# Worked example: choosing among crystals of three elements by mean nearest-neighbour distance

The task is to pick from 10 crystals of three elements the one whose mean nearest-neighbour distance comes within 0.02 Å of 1.98 Å. Calculations with PBE in the unnamed code are run for one candidate at a time. We begin with the mean atomic mass, already known for each candidate and collected in the table.

| candidate | structure | mean atomic mass (u) |
|---|---|---|
| Pr2Co2I | P6_3/mmc | 105 |
| ScGa5Co | P4/mmm | 65 |
| LiCuS | P4_2/mmc | 34 |
| Mn2FeO3 | P-3m1 | 36 |
| Ti3NiSi4 | Pmm2 | 39 |
| ZrIn3N4 | Pm-3m | 61 |
| NbV2C3 | P-3m1 | 38 |
| Ti2SeS | P-6m2 | 52 |
| Ni2TeSe | P-6m2 | 81 |
| K2SiF6 | Fm-3m | 24 |

Among crystals of three elements, earlier results show that a higher mean atomic mass mostly goes with a larger mean nearest-neighbour distance. This trend helps us decide which candidate to try next. We start with Ti3NiSi4, for which the calculation gives 2.46 Å. The value lies above the target, so the next candidate should have a lower mean atomic mass. We take K2SiF6, with 24 u, and obtain 1.99 Å. This crystal is therefore the one we were looking for.